Tuning the mean nearest-neighbour distance of ScAlO3 (R32) by pressure

This entry seeks the pressure at which ScAlO3 (R32) has a mean nearest-neighbour distance of 1.968 Å. A deviation of 0.001 Å is accepted. The runs use revPBE in SIESTA. The permitted settings are 0, 2, 4 and 8 GPa. Runs at other settings are not possible.

Starting at 0 GPa gives a value of 1.981 Å.

The result up to now is too high. The relevant fact is that pressure usually brings the atoms closer together. This points toward 2 GPa. At 2 GPa the value is 1.974 Å.

By a linear estimate, the target lies near 3.7 GPa. The next run uses 4 GPa, which is nearest. It gives 1.967 Å.

This lies within the tolerance, and the search ends.

The runs are summarized below. The rows follow the sequence of calculations.

```
pressure (GPa)  mean nearest-neighbour distance (Å)
0                                             1.981
2                                             1.974
4                                             1.967
```